### Search for the biaxial strain in the (0001) plane that gives Mo2Te3S (P3m1) the wanted volume per atom

Calculations with rev-vdW-DF2 (VASP 6.6.1) were used to establish which biaxial strain in the (0001) plane brings the volume per atom of Mo2Te3S (P3m1) to 22.88 Å³, with a tolerance of 0.05 Å³. Only the settings -1, 0, +1 and +2 % were accessible in the calculations.

At 0 %, the initial value is 23.22 Å³. So far the result is too high, and stretching a crystal usually gives it more volume. The search therefore moves to -1 %, where the value is 22.87 Å³. That is close enough to 22.88 Å³, and the search concludes after two runs.